Pressure required for a specified band gap in NaCl (rock salt)

This memo records a search for the pressure at which NaCl (rock salt) has a band gap of 8.1 eV, within 0.1 eV, using G0W0@PBE in ABINIT. The crystal structures were relaxed beforehand with a different method, PBEsol. Calculations can be carried out for 0, 2, 4 and 6 GPa only, and at no other setting.

A first calculation at 2 GPa returns 8.4 eV.

The result is above the target. A second run at 0 GPa is needed to see which way to go, and it gives 8.1 eV. This is within tolerance of the target, and the search ends.